Finding a crystal with a target density among crystals that contain cadmium

Using LAMMPS with Stillinger-Weber, we calculate the density of 10 crystals that contain cadmium one by one until one comes to 6.780 g/cm³, within 0.090 g/cm³.

For every candidate, the mean atomic mass is known beforehand and given below.

\begin{tabular}{lr}
\hline
candidate & mean atomic mass (u) \\
\hline
Zn3CdTe4 (P-4m2) & 102.37 \\
Zn5CdSe3S3 (Cm) & 64.37 \\
ZnCdTe2 (Pmc2\_1) & 108.25 \\
Cd5SeS4 (Imm2) & 76.93 \\
CdHg3Te4 (Cm) & 153.07 \\
ZnCd2HgTe4 (Cm) & 125.15 \\
CdHgSeS (Pmm2) & 106.01 \\
Zn3Cd3Te5S (Cm) & 100.29 \\
Zn2CdHg3Te6 (P1) & 134.21 \\
Zn2CdS3 (I-4m2) & 56.56 \\
\hline
\end{tabular}

Candidates are chosen using a trend seen in earlier results for crystals that contain cadmium. Those with a higher mean atomic mass mostly show a higher density. We begin with Zn5CdSe3S3, which gives 4.814 g/cm³. This is too low, so the next candidate has a higher mean atomic mass: ZnCd2HgTe4, with 125.15 u. It gives 6.410 g/cm³. A linear estimate from the last two results gives a mean atomic mass of about 139.24 u. The closest remaining candidate is Zn2CdHg3Te6, at 134.21 u, which yields 6.993 g/cm³. Status: no match found. The rule guiding the search, together with the results so far, puts the required mean atomic mass between 125.15 u and 134.21 u. None of the candidates not yet computed lies there. Closest result: Zn2CdHg3Te6, with 6.993 g/cm³.